**Finding the share of S replaced by Se that gives HfS2 (single layer) a chosen mean nearest-neighbour distance**

We want to find the share of S replaced by Se at which the mean nearest-neighbour distance of HfS2 (single layer) comes to 2.5501 Å, to within 0.0040 Å, and use PBEsol calculations in GPAW 26.7.0 for this purpose. We cannot choose the setting freely, because runs are possible only at 0, 16.7, 83.3 and 100 %.

The search begins at 100 %, where the value is 2.6772 Å. Since the first run, made at the end of the range, gave a value that was too high, every setting that could lower it lies on the same side. We take 83.3 % next and find 2.6185 Å.

The direction is right, but the target has not been reached. The next run, at 16.7 %, yields 2.5622 Å. A straight line through the last two runs reaches the target at about 2 %. The nearest setting available is 0 %, which gives 2.5517 Å. The result therefore meets the target of 2.5501 Å within the tolerance, and we end the search.

All of the runs discussed so far are collected in the following table in the order they were carried out.

<table>
<tr><th>share replaced (%)</th><th>mean nearest-neighbour distance (Å)</th></tr>
<tr><td>100</td><td>2.6772</td></tr>
<tr><td>83.3</td><td>2.6185</td></tr>
<tr><td>16.7</td><td>2.5622</td></tr>
<tr><td>0</td><td>2.5517</td></tr>
</table>